At which biaxial strain in the (110) plane does the mean nearest-neighbour distance of Cu2ZnSnSe4 (I-42m) reach 2.398 Å, to within 0.002 Å? Calculations with PBEsol in the unnamed plane-wave code are used to find out. Calculations can be run only at the following settings: -2, -1, 0, +1 and +2 %.

We begin at 0 %, which gives 2.417 Å.

The value so far is too high. Since stretching a crystal usually moves its atoms apart, the next setting to try is -2 %, which gives 2.398 Å.

That is close enough to the target to count, and the search ends here.